Using LAMMPS with EAM, we search for the biaxial strain in the (010) plane at which the mean nearest-neighbour distance of AgW3 (P2/m) equals 2.7445 Å to within 0.0010 Å. Keep in mind that runs are possible at 0, +1, +2 and +3 % and at no other settings.

We start with 0 % and obtain 2.7234 Å. The result is too low. Physics helps with the next choice here: stretching a crystal usually moves its atoms apart. Following this, we move to +1 %, which gives 2.7337 Å.

Fitting a straight line to the last two points, we expect the target at roughly +2.0 %. The closest available choice, +2 %, yields 2.7393 Å. A linear estimate from the last two runs points to about +2.9 %. The nearest setting we can use is +3 %, and it gives 2.7449 Å. Since this falls within the tolerance, the search ends after four runs.

The table below lists all the runs described above, in the order in which they were carried out.

```
strain (%),mean nearest-neighbour distance (Å)
0,2.7234
1,2.7337
2,2.7393
3,2.7449
```